**Screening crystals that contain phosphorus by effective electron mass**

Among 8 crystals that contain phosphorus, which has an effective electron mass of 0.360 mₑ? We accept a deviation of 0.020 mₑ. The effective electron mass comes from r2SCAN calculations in VASP, one candidate at a time. The band gap of every candidate is known from earlier calculations. The table lists them.

```
candidate  structure  band gap (eV)
Ag3SnP7       P2_1/m           0.72
Al3Sb2P         Imm2           1.14
Ga6Sb4AsP         Cm           0.42
AlPO4         P3_121           6.55
Ba2BiPO6       Fm-3m           3.12
LaMnPO        P4/nmm           0.97
SnP2H5CI3       Amm2           1.26
In5AsP4           Cm           0.81
```

Among crystals that contain phosphorus, those with a larger band gap mostly have a larger effective electron mass, according to earlier results. The search follows this.

First comes Ga6Sb4AsP, with a result of 0.038 mₑ.

The value is too low. Next comes LaMnPO, whose band gap is larger, at 0.97 eV. It gives 3.346 mₑ.

Assuming a straight line through the last two results, the target lies at a band gap of about 0.47 eV. We pick Ag3SnP7, whose band gap of 0.72 eV is closest, and get 0.358 mₑ.

That matches the target of 0.360 mₑ. The search ends here.